The aim is to find the pressure at which the lattice parameter c of ZrB2 (P6/mmm) reaches 3.482 Å, within 0.002 Å. This is determined from PBEsol calculations in Quantum ESPRESSO. Results can be obtained for 0, 2.5, 5, 7.5 and 10 GPa, and for no setting in between or beyond.

The search begins at 0 GPa, which gives 3.506 Å.

The value so far is too high. Since pressure usually shortens the lattice parameters, the next setting is 2.5 GPa, which gives 3.493 Å.

From a straight line through the two latest points, the target lies at about 4.6 GPa. At 5 GPa, the nearest setting, the result is 3.481 Å.

With this result the target of 3.482 Å is met within the tolerance, after three runs in total.